This search looks for the strain along [1-100] under uniaxial stress at which the uniaxial stress of NbSiC2 (P3m1) equals 2.3 GPa, with a tolerance of 0.2 GPa. The calculations are done with CHGNet 0.3.0 in the chgnet package. Runs can be performed at -1.5, -0.75, +0.75 and +1.5 % and at no other settings.

The search begins at -1.5 %, which gives -1.5 GPa. The value so far is too low. Since more stretching needs more tensile stress, the next setting is +0.75 %. It gives 1.0 GPa.

A straight line through the last two runs reaches the target at about +1.92 %. The nearest available setting is +1.5 %, which gives 2.3 GPa. The search ends here, after three runs. The result is within the tolerance.